**Biaxial strain in the (001) plane as a handle on the density of states near the Fermi level of CaHfNi2C2 (P-4m2)**

What we want is the biaxial strain in the (001) plane at which CaHfNi2C2 (P-4m2) has a density of states near the Fermi level of 0.479 states/eV per atom, give or take 0.007 states/eV per atom. To find it, we run AM05 calculations in VASP. The runs available to us cover -3, -2, -1 and 0 %, and nothing in between.

The first run, at 0 %, gives 0.494 states/eV per atom. Look at where we started: an end of the range, and the value was already too high. Only one direction is left, so we go to -2 %, which gives 0.422 states/eV per atom. Now we've bracketed it somewhere between -2 % and 0 %. The next run is at -1 %, between the two, and gives 0.457 states/eV per atom. Between -1 % and 0 % the result crosses 0.479 states/eV per atom, but those are neighbouring settings and neither lands within the tolerance. We stop here. The best we have is 0 %, giving 0.494 states/eV per atom, and a linear estimate puts the crossing at about -0.4 %.

Below is every run from the steps above, kept in the order they happened.

```
strain (%)	DOS within 0.2 eV of the Fermi level (states/eV per atom)
0	0.494
-2	0.422
-1	0.457
```